The question is which biaxial strain in the (001) plane gives Mg5ZnO6 (C2/m) a strain normal to the plane of 1.0 %, within a tolerance of 0.2 %. Each step is a calculation with PBEsol, carried out in VASP. Because runs can only be performed at -2.4, -1.2, +1.2 and +2.4 %, the question comes down to choosing among these settings.

To begin with, a run at +2.4 % gives -1.5 %.

So far the result is too low. Physics offers a guide here: a crystal that is stretched in a plane usually gets thinner across it. Following that hint, the next run uses +1.2 % and yields -0.8 %.

On a linear estimate, the target lies at about -1.9 %. The nearest setting that can be used is -2.4 %, and it gives 1.8 %.

A linear estimate from the last two runs points to roughly -1.3 %, so the next run uses the nearest available setting, -1.2 %, and yields 0.9 %.

That is within the tolerance, so the search ends there, after four runs.